Crystals of space group P4/mmm: selection by maximum zone-centre phonon frequency without LO shift

Among 10 crystals of space group P4/mmm, a crystal with a maximum zone-centre phonon frequency without LO shift of 634.9 cm⁻¹ ± 20.0 cm⁻¹ is sought. Candidates are calculated one by one with PET-OMat-S in UPET. The following table gives the mean atomic mass, known beforehand, for every candidate.

| candidate | mean atomic mass (u) |
|---|---|
| Ti3Ru2Mo | 74 |
| Al6CuPt | 53 |
| NiCu2Ru | 72 |
| RbKSn2I6 | 112 |
| Cd2SeS | 84 |
| BePbS2 | 70 |
| PrMnSO2 | 52 |
| K2TaBiO6 | 56 |
| Al2PtRh | 88 |
| La2VCuO6 | 49 |

Among crystals of space group P4/mmm, a higher mean atomic mass mostly goes with a lower maximum zone-centre phonon frequency without LO shift, according to earlier results. The choice of the next candidate follows this trend. The first candidate is Ti3Ru2Mo. Its maximum zone-centre phonon frequency without LO shift comes out as 332.0 cm⁻¹. The value is below the target. The next candidate, La2VCuO6, has a lower mean atomic mass (49 u) and gives 621.8 cm⁻¹. This meets the target within the tolerance, and the search among the crystals ends here.